### Tuning the maximum zone-centre phonon frequency without LO shift of SiC (P3m1) by strain along [11-20] under uniaxial stress

At which strain along [11-20] under uniaxial stress does the maximum zone-centre phonon frequency without LO shift of SiC (P3m1) reach 965 cm⁻¹, within 1 cm⁻¹? HSE06 calculations in the unnamed plane-wave code answer this. Calculations are available only at -3, -1.5, 0, +1.5 and +3 %.

A first calculation at 0 % yields 958 cm⁻¹. The value is below the target. With one point the direction is unknown, so the next run is at -1.5 %, giving 965 cm⁻¹. This satisfies the tolerance. No more settings are tried.